The aim is to find the strain along [110] under uniaxial stress that brings the band gap of Ca2GeO4 (I4/mmm) to 2.98 eV, within 0.01 eV. This is done by a sequence of calculations with TPSS in VASP. The settings open to calculation are restricted to 0, +0.5, +1 and +1.5 %.

At +0.5 %, the first run yields 3.04 eV. This exceeds the target, but one run alone does not reveal how the value responds to the setting. A second run at 0 % gives 3.07 eV.

From a straight line through the two most recent results, the target is expected at about +1.50 %. At +1.5 %, the closest setting available, 2.98 eV is obtained. With 2.98 eV at +1.5 %, the target is met, and no further runs are needed.